Finding the biaxial strain in the (0001) plane that gives SiC (R3m) a target effective electron mass

Here the goal is an effective electron mass of 0.480 mₑ for SiC (R3m), to within 0.007 mₑ, by adjusting the biaxial strain in the (0001) plane. I did the calculations with PBEsol in VASP 6.6.1. The only settings I can do runs at are -3, -1.5, 0, +1.5 and +3 %.

I started at +1.5 % and got 0.423 mₑ. That falls short of the target. With only one run the direction is unknown, so I checked -1.5 %, which gives 0.478 mₑ. With 0.478 mₑ at -1.5 %, the target of 0.480 mₑ is met after two runs.